**Search for a prescribed maximum zone-centre phonon frequency without LO shift among crystals that contain arsenic**

Using VASP with PBE, we screen 14 crystals that contain arsenic one by one for a maximum zone-centre phonon frequency without LO shift of 229.29 cm⁻¹ within 9.00 cm⁻¹.

Each candidate's mean atomic mass is available beforehand:

<table>
<tr><th>candidate</th><th>structure</th><th>mean atomic mass (u)</th></tr>
<tr><td>CaMgAsI</td><td>Pmm2</td><td>66.6</td></tr>
<tr><td>AlInAs2</td><td>R3m</td><td>72.9</td></tr>
<tr><td>AlInSbAs</td><td>Pmm2</td><td>84.6</td></tr>
<tr><td>Ga4AsP3</td><td>P-43m</td><td>55.8</td></tr>
<tr><td>Ca2Li2SbAs</td><td>P4mm</td><td>48.5</td></tr>
<tr><td>Hf2As2S</td><td>P-3m1</td><td>107.8</td></tr>
<tr><td>Ca2Li2SbAs</td><td>Pmm2</td><td>48.5</td></tr>
<tr><td>LiAsO2</td><td>R-3m</td><td>28.5</td></tr>
<tr><td>InTlAsP</td><td>Pmm2</td><td>106.3</td></tr>
<tr><td>Al2BSb2As</td><td>P3m1</td><td>63.9</td></tr>
<tr><td>BiAs</td><td>R3m</td><td>142.0</td></tr>
<tr><td>AlInAsP</td><td>R3m</td><td>61.9</td></tr>
<tr><td>Al4InAs2P3</td><td>Cm</td><td>46.6</td></tr>
<tr><td>Si3As4</td><td>I-43d</td><td>54.8</td></tr>
</table>

The choice is guided by earlier results for crystals that contain arsenic: those with a higher mean atomic mass mostly have a lower maximum zone-centre phonon frequency without LO shift. The first candidate, CaMgAsI, gives 325.44 cm⁻¹. The result exceeds the target. Next is AlInSbAs, with a higher mean atomic mass of 84.6 u, which yields 315.04 cm⁻¹. This is too high, so a crystal with a higher mean atomic mass follows: Hf2As2S (107.8 u), giving 264.53 cm⁻¹. Since the value lies above the target, we turn to BiAs, whose mean atomic mass is higher at 142.0 u. It gives 152.04 cm⁻¹. The search ends without a match. The results so far and the guiding rule place the wanted mean atomic mass between 107.8 u and 142.0 u, but no untried candidate falls in this interval. The closest result is that of Hf2As2S, at 264.53 cm⁻¹.